We searched for the pressure that brought the volume per atom of ScVSi2 (Pmma) to 14.6 Å³, within 0.1 Å³, using PBE calculations in VASP 6.6.1. Runs could be carried out only at 0, 2.5, 5 and 7.5 GPa.

The first run, at 0 GPa, gave 15.3 Å³. The result was too high, and it is known that pressure lowers the volume per atom. The search therefore moved to 5 GPa, which gave 14.7 Å³. The value fell within the tolerance around the target of 14.6 Å³, which ended the search.